**Target volume per atom of NbWS4 (Cm) and the corresponding strain along [001] under uniaxial stress**

At what strain along [001] under uniaxial stress does NbWS4 (Cm) have a volume per atom of 17.82 Å³, within 0.02 Å³? This is determined by calculation, using PBE+D3(BJ) in VASP. For this study, calculations are possible at 0, +0.8, +1.6 and +2.4 % and at no other setting.

We began at 0 %, which gives 17.78 Å³.

With the current result too low, the search moves to +0.8 %, because stretching a crystal usually gives it more volume. The new value is 17.88 Å³.

The target of 17.82 Å³ falls between the results for the neighbouring settings 0 % and +0.8 %. Neither is within tolerance, so the search closes with no setting found. The best available is 0 % at 17.78 Å³, and a straight-line estimate puts the target near +0.32 %.